For LiCl (rock salt), I look for the share of Cl replaced by Br at which the band gap comes to 5.007 eV, within 0.060 eV, using PBE in GPAW 26.7.0. Keep in mind that the setup allows 0, 25, 50, 75 and 100 % and nothing else.

I start at 100 % and get 4.904 eV. A value below the target came from the very first run, which used an extreme setting. Only the settings on the opposite side are left, and 75 % is tried next, giving 5.184 eV. Although 5.007 eV falls between the results for the neighbouring settings 75 % and 100 %, neither of them comes within the tolerance, so the search ends without a match. Of the two, 100 % comes closest with 4.904 eV, and interpolating linearly between them puts the target near 91 %.